**Search among crystals of space group Ibam for a target band gap**

The aim of this search is a band gap of 1.3 eV within 0.2 eV among 9 crystals of space group Ibam. The band gap of each candidate was calculated individually with r2SCAN+D3(BJ) in GPAW. The table below gives the known mean atomic mass for every candidate.

\begin{tabular}{lr}
\hline
candidate & mean atomic mass (u) \\
\hline
BeBr2 & 56 \\
BeI2 & 88 \\
GeS2 & 46 \\
BeCl2 & 27 \\
SnSe2 & 92 \\
SnS2 & 61 \\
SiTe2 & 94 \\
SiS2 & 31 \\
GeSe2 & 77 \\
\hline
\end{tabular}

I picked the next candidate using a trend seen in earlier results for crystals of space group Ibam, where those with a higher mean atomic mass mostly have a smaller band gap. Starting with GeS2, I obtain 2.2 eV. The value is above the target. Moving to a higher mean atomic mass, I calculated SnS2, whose mean atomic mass is 61 u, and found 2.5 eV. The result of SnS2 departs from the expected trend and moves away from the target, so more than the mean atomic mass is involved. The search went on. Since the result exceeds the target, the next candidate has a higher mean atomic mass. I took GeSe2 (77 u) and obtained 1.2 eV. With this result, the crystal meets the target value 1.3 eV, and no further candidates were needed.